## On the biaxial strain in the (0001) plane at which Al6GaN7 (R3m) attains a prescribed volume per atom

To find the biaxial strain in the (0001) plane that brings the volume per atom of Al6GaN7 (R3m) to 10.663 Å³ within 0.050 Å³, a series of PET-OMAD-S+D3(BJ) calculations was run in UPET. Calculations are, however, available only at -3, -1.5, 0, +1.5 and +3 %, so the answer must be drawn from these settings alone.

The calculation at −1.5 % returns 10.190 Å³. It is known that stretching a crystal usually gives it more volume. As the result obtained so far is too low, the search moves accordingly to 0 %, where the value is 10.435 Å³.

Drawing a straight line through the two most recent results, one expects the target at roughly +1.4 %. At +1.5 %, the nearest available setting, the value is 10.680 Å³. The result lies within the tolerance, so no further runs are needed.